**Adjusting the mean nearest-neighbour distance of Al5NiAg2 (Pmm2) by biaxial strain in the (001) plane**

At which biaxial strain in the (001) plane does Al5NiAg2 (Pmm2) attain a mean nearest-neighbour distance of 2.589 Å, within a tolerance of 0.003 Å? Calculations with PBEsol in VASP are used to answer this. The set of admissible settings is restricted to -2.4, -1.2, 0, +1.2 and +2.4 %.

Starting at -2.4 %, the value obtained is 2.603 Å. At the extreme setting used first, the computed value is too high. The remaining settings lie on a single side, and -1.2 % is taken next. It gives 2.590 Å. The target is met at -1.2 %, where the value is 2.590 Å. This concludes the search after two runs.